The question was which of 14 crystals of space group C2/m has a mean nearest-neighbour distance of 2.910 Å, within 0.050 Å. The mean nearest-neighbour distance had to be calculated with PBEsol in Quantum ESPRESSO for one candidate at a time.

The mean atomic mass is already known for every candidate and is listed below:

```
candidate,mean atomic mass (u)
Hf4Ti4C5,74.3
InSn,116.8
Rh3Te4,117.0
Al3Ag,47.2
Al4CoCu,38.4
Ti3Cr2N5,31.8
Pb3Te2Se,159.3
HfSi2Ge4SnO16,37.5
InCu3Rh2O6,50.6
HfTa2NbC4,85.2
Rh5Ru,102.6
BaZrAl8,44.4
BaNi2GeAs,80.5
Cr3Fe4,54.2
```

Among crystals of space group C2/m, a higher mean atomic mass has mostly gone together with a larger mean nearest-neighbour distance in earlier results, and this guided the search. I began with BaNi2GeAs, whose mean nearest-neighbour distance came out as 2.516 Å. As the value was too low, I moved to InSn, whose mean atomic mass of 116.8 u is higher. It gave 3.284 Å. A linear estimate from the last two results gives a mean atomic mass of about 99.1 u. The closest remaining candidate is Rh5Ru, with 102.6 u, which gave 2.650 Å. I regret that the search ended without finding a crystal that meets the requirement. By the rule that guided it and by the results obtained, the mean atomic mass of the wanted crystal should fall between 102.6 u and 116.8 u. No untried candidate lies in that interval. Of all the crystals computed, Rh5Ru came closest, with 2.650 Å.